Which of 9 crystals that contain vanadium has a maximum atomic spin moment of 1.40 μB, within 0.03 μB? The maximum atomic spin moment is calculated with PBE+D3(BJ) in VASP 6.6.1, one candidate at a time.

The volume per atom of each candidate is known from earlier calculations:

| candidate | volume per atom (Å³) |
|---|---|
| ScVSe2O2 (P-6m2) | 14.690 |
| Hf3V2Te10 (P-3m1) | 26.488 |
| VSbSe4 (P6_3/mmc) | 22.051 |
| ZrHfVTe6 (P3m1) | 26.779 |
| Hf3V2Te2Se8 (P3m1) | 22.827 |
| NbVMo2S8 (P-6m2) | 17.408 |
| VSbSe4 (P2/m) | 22.485 |
| NbVTe4 (P-6m2) | 24.757 |
| VGaTe4 (P2/m) | 25.554 |

The search relies on a trend seen in earlier results for crystals that contain vanadium. Those with a larger volume per atom mostly have a larger maximum atomic spin moment.

The first calculation, for Hf3V2Te2Se8, gives 1.33 μB.

That is too low, so the next candidate has a larger volume per atom: NbVTe4, with 24.757 Å³. It gives 0.89 μB.

The value for NbVTe4 moved the wrong way. The rule of thumb based on the volume per atom is only a guide, and the search continues. Since the value is too low, ZrHfVTe6 is chosen next for its larger volume per atom, 26.779 Å³. It gives 1.40 μB.

The result meets the target value 1.40 μB. This crystal is the one sought, found after three runs.